Using LDA in SIESTA, the biaxial strain in the (001) plane is varied until the band gap of WMo3O12 (Pm) lies within 0.010 eV of 1.525 eV. Relaxation of the crystal structures had been done beforehand with rVV10. The available settings were limited to 0, +0.5, +1 and +1.5 %.

The search begins at +1 %, with a result of 1.445 eV. The result lies below the target. To find out which way to move, the next run is made at +0.5 %, which gives 1.367 eV.

The last two runs, joined by a straight line, point to about +1.51 %. The run is made at +1.5 %, the nearest available setting, with a result of 1.520 eV. This meets the target of 1.525 eV: at +1.5 %, the value is 1.520 eV, after three runs.